Screening crystals of space group I-4 that contain tellurium for a desired density

Among 9 crystals of space group I-4 that contain tellurium, one with a density of 6.27 g/cm³ within 0.08 g/cm³ is sought. Candidates are calculated one after the other with Stillinger-Weber using LAMMPS. For all candidates, the mean atomic mass is known in advance and is given below.

| candidate | mean atomic mass (u) |
|---|---|
| Cd5Te4Se | 115.1 |
| ZnCd2HgTe4 | 125.1 |
| Cd4HgTe5 | 128.8 |
| Cd4TeSeS2 | 90.0 |
| Zn5Te4Se | 91.6 |
| ZnHg4Te4Se | 145.7 |
| Zn4HgTe5 | 110.0 |
| Zn2CdHgTe4 | 119.3 |
| Hg5Te4Se | 159.2 |

Among crystals of space group I-4 that contain tellurium, a higher mean atomic mass has generally been found to accompany a higher density in earlier results. The selection of candidates is guided accordingly.

The calculation for Cd5Te4Se, taken first, gives 5.86 g/cm³.

The result is below the target, which points to a crystal with a higher mean atomic mass. For Cd4HgTe5, with a mean atomic mass of 128.8 u, the value obtained is 6.31 g/cm³.

This crystal is therefore the one that was sought, and the search ends after two runs.